Picking a crystal by formation energy among crystals of space group P-3m1

Task: among 11 crystals of space group P-3m1, find one with a formation energy of -3.50 eV/atom, within 0.09 eV/atom. Each candidate is calculated separately with PBE in SIESTA 5.4.2. The table below lists the volume per atom of every candidate, taken from earlier calculations.

| candidate | volume per atom (Å³) |
|---|---|
| Sc2O3 | 11.3 |
| K2PtF6 | 16.0 |
| YIn2N3 | 13.8 |
| ScTa | 20.6 |
| Sn2PbS3 | 26.1 |
| Mg3Bi2 | 29.1 |
| CaZn2P2 | 19.2 |
| Hf2TaC2N | 11.9 |
| Cs4AgRhC4 | 30.5 |
| Cs4CuRhC4 | 29.3 |
| LiAl2Cu | 19.4 |

To pick the next candidate, we use a trend seen in earlier results for crystals of space group P-3m1: a larger volume per atom mostly comes with a higher formation energy.

The search begins with Cs4CuRhC4, whose formation energy is 0.07 eV/atom. Since the result is too high, we pick a crystal with a smaller volume per atom, namely Sc2O3 (11.3 Å³), and get -3.53 eV/atom. Since the result lies within the tolerance, the search is over and this crystal is the one sought.